## Screening films with (11-20) faces that contain sulfur for a wanted minimum direct gap

We have 13 films with (11-20) faces that contain sulfur and want the one whose minimum direct gap is 2.7 eV, within 0.1 eV. Each candidate gets its own PBEsol calculation in the unnamed code, one after another. Earlier calculations provide the mean nearest-neighbour distance for all of the candidates, collected in this table:

```
candidate,crystal structure,film,mean nearest-neighbour distance (Å)
Zn3Hg2TeS4(11-20),–,"8 Å, Te at the surface",2.3683
Zn7Al7P5S7N2(11-20),–,"13 Å, N at the surface",2.1849
MgZn4SeS4(11-20),R3m,3.9 Å,2.2600
Mg2Zn3S5(11-20),R3m,3.9 Å,2.2740
Hg5Te2Se2S(11-20),R3m,4.4 Å,2.5971
Zn7Al7Sb2P5S7(11-20),–,"13 Å, Sb at the surface",2.3145
Zn3Hg2SeS4(11-20),R3m,7.9 Å,2.3461
CaCu2S2(11-20),P-3m1,15.4 Å,2.3824
Be3CdSeS3(11-20),R3m,5.4 Å,2.1290
CdPbSeS(11-20),R3m,4.2 Å,2.5680
Zn2CdSe2S(11-20),P3m1,4.0 Å,2.3414
MgZn2CdS4(11-20),P3m1,7.8 Å,2.3150
ZnHgSeS(11-20),P3m1,8.1 Å,2.3906
```

We lean on earlier results for films with (11-20) faces that contain sulfur here, which show that those with a larger mean nearest-neighbour distance mostly have a smaller minimum direct gap. The first candidate is MgZn2CdS4(11-20), with a minimum direct gap of 2.4 eV. Since that is too low, MgZn4SeS4(11-20), with a smaller mean nearest-neighbour distance of 2.2600 Å, is next. Result: 2.7 eV. With that result, close to 2.7 eV, this crystal is the one the search was looking for.